The task is to find the share of Cd replaced by Sr at which the Debye temperature of CdO (rock salt) reaches 383.65 K, within 5.00 K. PBEsol calculations in VASP provide the answer. The available runs cover 0, 25, 50, 75 and 100 % and no settings in between.

A first calculation at 75 % returns 423.00 K.

With the value too high and only one run done, we test 25 % to find the direction. It returns 384.59 K. This lies within the tolerance around the target of 383.65 K, so the search stops after two runs.